The target is a lattice parameter a of 4.614 Å for NaH (rock salt), with a tolerance of 0.040 Å. The setting to be varied is the share of Na replaced by Li. All runs use r2SCAN+D3(BJ)-ATM in the unnamed plane-wave code. Calculations are available only at the following settings: 0, 25, 50, 75 and 100 %.

The first run, at 50 %, gives 4.437 Å. The value is too low, but one run gives no direction. A further run at 100 % is needed. It yields 3.963 Å. A straight line through the last two runs reaches the target at about 31 %. The nearest available setting is 25 %. It gives 4.606 Å. The target of 4.614 Å is thus met. The search required three runs.